There are 9 crystals that contain nickel to choose from. We want one with a density of 7.7 g/cm³, give or take 0.1 g/cm³. Each candidate is calculated in turn with r2SCAN in the unnamed plane-wave code.

The mean atomic mass of every candidate is already known. The table lists it.

| candidate | mean atomic mass (u) |
|---|---|
| Hf2Al3Ni (R-3m) | 82.77 |
| NiGe (CsCl type) | 65.66 |
| TiAl2NiCu4 (Pmmm) | 51.84 |
| AlGa8Ni6 (R-3) | 62.46 |
| BaNi3O4 (Cmmm) | 47.18 |
| Al5Ni (C2/m) | 32.27 |
| AlNi (Cmcm) | 42.84 |
| Ni3Pt5Si8Ge8 (I4/mmm) | 81.55 |
| Fe5Ni2Pd2Pt (P4mm) | 80.45 |

A rule of thumb guides the next pick. In earlier results for crystals that contain nickel, those with a higher mean atomic mass mostly have a higher density.

1. The first candidate is AlNi. Its density comes out at 5.8 g/cm³.
2. The result is below the target. We turn to a crystal with a higher mean atomic mass: NiGe, at 65.66 u. Its result is 8.6 g/cm³.
3. Draw a straight line through the last two points. It reaches the target at a mean atomic mass of roughly 58.33 u. AlGa8Ni6, at 62.46 u, is the closest match left. It gives 7.7 g/cm³.

This is the crystal the search was looking for.